### Which of the crystals of space group R3m has the wanted elastic constant C11

Task: among 10 crystals of space group R3m, find one with an elastic constant C11 of 314 GPa, within 2 GPa. Each candidate is calculated in turn with PBE in the unnamed plane-wave code. Earlier calculations provide the volume per atom. The table shows it for each candidate.

\begin{tabular}{lr}
\hline
candidate & volume per atom (Å³) \\
\hline
CdZnS2 & 23.00 \\
CaZnAsI & 31.47 \\
LiYTe2 & 37.53 \\
AlGa2In2Sb5 & 32.63 \\
RbLuSO & 21.14 \\
Pb4TeSe3 & 31.97 \\
GaInSb2 & 33.32 \\
Ga4SbAsP2 & 23.76 \\
TaAlWC & 14.25 \\
Sn4SeS7 & 24.92 \\
\hline
\end{tabular}

We choose by volume per atom. For crystals of space group R3m, a larger volume per atom has mostly gone with a lower elastic constant C11.

We begin with Ga4SbAsP2 and get 113 GPa.

This is too low, so we need a smaller volume per atom. TaAlWC has 14.25 Å³. Its result is 314 GPa.

This crystal fits. The search stops here.